**Setting the strain normal to the plane of ZrTaNb4N6 (P3m1) by adjusting the biaxial strain in the (0001) plane**

Using PBEsol as run in Quantum ESPRESSO, calculations are performed for ZrTaNb4N6 (P3m1) at several values of the biaxial strain in the (0001) plane until its strain normal to the plane lies within 0.080 % of 0.388 %. It should be kept in mind that the runs are restricted to the settings -1.5, -0.75, +0.75 and +1.5 %.

As a starting point, a run at -1.5 % yields 0.781 %.

A crystal that is stretched in a plane usually gets thinner across it, as is known from physics. With the current value too high, this fixes the side on which the next setting lies, and -0.75 % was therefore run. Its result was 0.389 %. This result lies close enough to the target, so no further runs are needed.